At which share of Sc replaced by Y does the volume per atom of Sc2AlN3 (Immm) reach 12.55 Å³, within 0.10 Å³? I answer this with PBE calculations in the unnamed code. Runs are available at 0, 25, 50, 75 and 100 % and at no other settings.

My first run is at 50 %. It gives 11.76 Å³.

The value is below the target. To find the direction, I run a second point at 0 %, which gives 10.57 Å³.

The linear estimate from the last two runs is about 83 %. I run the closest setting, 75 %, and get 12.34 Å³.

The last step went the right way but not far enough, so I go on to 100 %. It gives 12.90 Å³.

I found no setting that works. The target of 12.55 Å³ lies between the results for 75 % and 100 %, which are neighbours in the list, yet both miss the tolerance. Closest: 75 %, with 12.34 Å³. Linear interpolation puts the target near 84 %.